The task is to find, among 16 crystals of space group P3m1, a crystal whose longitudinal speed of sound is 3.09 km/s within 0.20 km/s. Calculations with SevenNet-l3i5 in SevenNet treat one candidate after another. The candidates and their known mean atomic masses are as follows.

```
candidate   mean atomic mass (u)
ZrHfCrN3                      61
GaInP2                        62
GeSnPbC                      103
VWCN                          65
Si5Ge6Sn                      58
TiMo3CN3                      49
AuPdSnSb                     136
InAuTeSe                     130
MgZn2CdO4                     41
Cd4SeS3                       78
Ni2AgSn2                      93
TiTa2Nb5C4                    77
Al3NiCu                       41
Ta2GeC                       112
ZrHfAlN3                      56
In2TlP3                       88
```

Among crystals of space group P3m1, a higher mean atomic mass has mostly gone with a lower longitudinal speed of sound in earlier results, and the search uses this.

For Al3NiCu, calculated first, the result is 6.35 km/s.

This is too high, so a crystal with a higher mean atomic mass is next: GeSnPbC, with 103 u. It gives 3.04 km/s.

This crystal is therefore the one sought, and the search ends after two runs.